This part records a search among 10 films that contain indium for a surface energy of 2.339 J/m², within 0.080 J/m². Each candidate was calculated on its own with PET-MAD-S 1.6 in UPET 0.3.1.

Each candidate's mean nearest-neighbour distance is known from earlier calculations and is given in the following table.

| candidate | crystal structure | film | mean nearest-neighbour distance (Å) |
|---|---|---|---|
| Sc2GaInN4(010) | P2_1/m | 4.7 Å | 1.991 |
| Ga2In2As3P(010) | Cm | 4.1 Å | 2.416 |
| Al5InN6(10-10) | P31m | 14.4 Å | 1.875 |
| Ga3InAs4(010) | Cm | 10.4 Å | 2.463 |
| In2Au(111) | antifluorite | 7.7 Å | 2.827 |
| Al2InN3(11-20) | P3m1 | 9.8 Å | 1.889 |
| InAs(001) | rock salt | 16.9 Å | 2.788 |
| GaIn2SbAs2(010) | Imm2 | 19.3 Å | 2.556 |
| AlGaInP3(010) | Cm | 8.0 Å | 2.369 |
| GaInSb2(11-20) | P3m1 | 9.1 Å | 2.688 |

I chose candidates using a trend from earlier results for films that contain indium. Within this group, a larger mean nearest-neighbour distance is mostly accompanied by a lower surface energy. For the first candidate, InAs(001), I obtained 0.391 J/m². The result was below the target, so the next run was Al5InN6(10-10), with its smaller mean nearest-neighbour distance of 1.875 Å. It gave 2.338 J/m². With this result within the tolerance, the search is over after two runs, and this is the crystal I was after.